The task is to find, among 13 crystals that contain arsenic, one with a maximum zone-centre phonon frequency without LO shift of 341 cm⁻¹ (within 10 cm⁻¹). Candidates are calculated one by one using PBE+D4 in CP2K 2026.2.

Here is the bulk modulus of each candidate, from earlier calculations.

```
candidate,structure,bulk modulus (GPa)
In3AsP2,I-4m2,61
Al3BSb2As2,Amm2,70
AlBBiAs,P3m1,72
Al3SbAsP,Cm,70
Al3SbAs2,I-4m2,65
InAs,zinc blende,54
AlGaSbAs,R3m,59
Al3InSb2As2,Amm2,58
Al3AsP2,I-4m2,83
In5As4P,R3m,56
In3SbAsP,Cm,52
As2Te2Se,R3m,51
Al3AsP2,Imm2,83
```

The choice is guided by earlier results for crystals that contain arsenic. There, crystals with a higher bulk modulus mostly had a higher maximum zone-centre phonon frequency without LO shift.

Candidate one is AlGaSbAs, which gives 363 cm⁻¹. Since the result is too high, we turn to In5As4P, which has a lower bulk modulus (56 GPa). It gives 310 cm⁻¹. The linear estimate is a bulk modulus of about 58 GPa. Al3InSb2As2, whose bulk modulus is 58 GPa, comes nearest and gives 345 cm⁻¹. This crystal meets the target, and we stop.